Runs with r2SCAN+D3(BJ) in GPAW 26.7.0 search for the biaxial strain in the (010) plane that brings the strain normal to the plane of VReMo2S8 (Pmm2) to -0.195 %, within 0.060 %. At -2.4, -1.2, +1.2 and +2.4 % a run is possible, and at no other setting.

Starting at -2.4 % yields 0.769 %. Current value: too high. It is known that a crystal that is stretched in a plane usually gets thinner across it. Accordingly, +1.2 % comes next and gives -0.205 %. This lies within the tolerance. Done in two runs.